To locate the thickness of a film with (100) faces at which MnAlGe (P4/nmm) attains a density of states near the Fermi level of 0.83 states/eV per atom within 0.01 states/eV per atom, we performed PBEsol calculations in Quantum ESPRESSO at several settings. Only the settings 3.9, 5.8, 7.7 and 9.6 Å are admissible in the runs, which means that the search proceeds over these values alone.

A first calculation at 7.7 Å gives a value of 0.64 states/eV per atom. The first value is below the target, and to learn which direction to take, we perform a second run at 3.9 Å, where the result is 0.83 states/eV per atom. That is close enough to the target, so the search stops at this point, having taken two runs.